Task: pick out, from 10 crystals of space group R-3m that contain nickel, one with a maximum atomic spin moment of 2.55 μB (within 0.08 μB). The maximum atomic spin moment comes from PBE runs in SIESTA, one crystal per run. We start from known values. Earlier calculations give the density of states near the Fermi level listed here for each candidate.

| candidate | DOS within 0.2 eV of the Fermi level (states/eV per atom) |
|---|---|
| NiPt | 1.5 |
| FeNi3 | 1.2 |
| FeNi | 0.9 |
| NiPd | 1.6 |
| Mn2Ni3O5 | 0.6 |
| FeNi4Pt2 | 1.4 |
| Ni4N | 1.4 |
| MnNi | 1.7 |
| Fe2Co3Ni3 | 1.4 |
| Fe4Ni | 1.0 |

Among crystals of space group R-3m that contain nickel, a higher density of states near the Fermi level mostly goes with a smaller maximum atomic spin moment. We use this to choose the next candidate.

The first candidate is MnNi. Its maximum atomic spin moment comes out at 1.10 μB.

Too low. The next candidate should have a lower density of states near the Fermi level. We take FeNi3 (1.2 states/eV per atom), which gives 2.59 μB.

This is the crystal we were looking for.